Using r2SCAN+SOC in the unnamed plane-wave code, we went through 11 crystals with the rock-salt structure one candidate at a time, looking for one with a maximum zone-centre phonon frequency without LO shift of 240.4 cm⁻¹, within 10.0 cm⁻¹. Earlier calculations give the volume per atom for every candidate, as summarised in the following table.

| candidate | volume per atom (Å³) |
|---|---|
| ScTe | 25.5 |
| ScAs | 20.5 |
| ZrN | 12.1 |
| ScP | 18.8 |
| TiN | 9.5 |
| ScBi | 27.0 |
| ScS | 17.7 |
| ScN | 11.4 |
| HfN | 11.6 |
| ScSb | 25.4 |
| ScSe | 20.4 |

For crystals with the rock-salt structure, earlier results indicate that the maximum zone-centre phonon frequency without LO shift is mostly lower where the volume per atom is larger. We rely on this when choosing candidates. We begin with ScSb, whose maximum zone-centre phonon frequency without LO shift comes out at 209.2 cm⁻¹. Since the value is too low, the next candidate should have a smaller volume per atom. We chose ScAs, with 20.5 Å³, and found 234.2 cm⁻¹. This is close enough to 240.4 cm⁻¹ to satisfy the tolerance, and we take this crystal as the result.